Question: at which biaxial strain in the (001) plane does the volume per atom of MgNiO2 (C2/m) reach 9.70 Å³, within 0.01 Å³? Calculations with PET-OMat-S in UPET answer it. Runs are available only at -0.75, 0, +0.75 and +1.5 %.

First run: 0 %, giving 9.52 Å³. The value so far is too low. Since stretching a crystal usually gives it more volume, the next setting is +0.75 %. It gives 9.61 Å³. A linear estimate from the last two runs puts the target at about +1.50 %. The next run is at +1.5 %, the nearest setting. Result: 9.70 Å³. This meets the target of 9.70 Å³. No further runs.